### A crystal with the wanted minimum direct gap among sheets that contain selenium

Task: among 11 sheets that contain selenium, locate one whose minimum direct gap lies within 0.1 eV of 1.1 eV. Each candidate gets its own r2SCAN+D3(BJ) calculation in VASP 6.6.1. The mean nearest-neighbour distances of the candidates come from earlier calculations and are listed below.

| candidate | form | mean nearest-neighbour distance (Å) |
|---|---|---|
| PtSnSe2S2 | 2 layers | 2.47 |
| Ga4In2Se3S3 | single layer | 2.41 |
| Ga2In2SeS3 | single layer | 2.39 |
| BiSb3Se6 | single layer | 2.78 |
| InSbTe2Se | single layer | 2.92 |
| Pt2SnSe4S2 | 2 layers | 2.47 |
| Hf2TeSeS2 | 2 layers | 2.61 |
| ScInSe3 | single layer | 2.58 |
| WMoTeSe3 | 2 layers | 2.56 |
| ZrHf3Se8 | 2 layers | 2.67 |
| Bi2Sb2Te5Se | 3 layers | 3.02 |

The choice follows a trend from earlier results: in sheets that contain selenium, the mean nearest-neighbour distance and minimum direct gap mostly move in opposite directions, so a larger mean nearest-neighbour distance points to a smaller minimum direct gap.

1. First candidate: WMoTeSe3. Its minimum direct gap comes out at 1.4 eV.
2. The result lies above the target. Next is ZrHf3Se8, whose mean nearest-neighbour distance is larger (2.67 Å), and it yields 0.9 eV.
3. The linear estimate from the last two results points to a mean nearest-neighbour distance near 2.63 Å. The closest remaining candidate is Hf2TeSeS2, at 2.61 Å. Result: 0.4 eV.
4. The value for Hf2TeSeS2 drifts away from the target. The mean nearest-neighbour distance guides the search only in part, and we proceed. We need a higher value and turn to ScInSe3, with a smaller mean nearest-neighbour distance of 2.58 Å. It returns 1.2 eV.

That settles it. This crystal is the one sought, found after four runs.